The task is to find which of 9 crystals that contain gallium has a formation energy of -2.103 eV/atom, within 0.080 eV/atom. The formation energy is calculated for one candidate at a time with PBEsol in Quantum ESPRESSO.

The table below lists the volume per atom of each candidate, taken from earlier calculations.

| candidate | volume per atom (Å³) |
|---|---|
| Ga2BP3 (I-4m2) | 16.96 |
| Al3Ga3Sb4As2 (Pmm2) | 26.76 |
| GaBO3 (R-3c) | 8.62 |
| AlGaCu2O4 (P2/m) | 10.42 |
| VGaO4 (Cmmm) | 9.80 |
| GaIn2P3 (P3m1) | 23.64 |
| GaIn2N3 (Pm) | 13.98 |
| Al2GaBi2P (Imm2) | 27.48 |
| GaInO3 (R32) | 11.18 |

For crystals that contain gallium, earlier results indicate that the formation energy is mostly higher where the volume per atom is larger. This trend is used to select the next candidate.

Starting with GaIn2P3, the calculated formation energy is -0.239 eV/atom. This is above the target, so a crystal with a smaller volume per atom is taken next: GaBO3, with a volume per atom of 8.62 Å³. It gives -2.214 eV/atom. Joining the two latest results by a straight line gives a volume per atom of roughly 9.46 Å³ for the target. Among those left, VGaO4, with 9.80 Å³, lies nearest. Its result is -2.113 eV/atom. With this result the target of -2.103 eV/atom is met within the tolerance, and the search among the crystals ends here.